The target is a density of 7.346 g/cm³ for ScFeBi2O6 (R3), within 0.010 g/cm³, and the setting to find is the biaxial strain in the (0001) plane. The runs used PET-OMat-S in UPET. The available settings for runs are 0, +0.75, +1.5 and +2.25 %, and no others.

The first run, at 0 %, gives 7.582 g/cm³.

The value so far is too high. Since stretching a crystal usually lowers its density, the next run was +0.75 %, which gave 7.505 g/cm³.

From a straight line through the last two points, the target falls at about +2.30 %. At +2.25 %, the nearest setting, the result is 7.341 g/cm³.

That is within the tolerance of the target, so the search ends here.

All runs described above are listed below in the order they were made.

```
strain (%)  density (g/cm³)
0                     7.582
0.75                  7.505
2.25                  7.341
```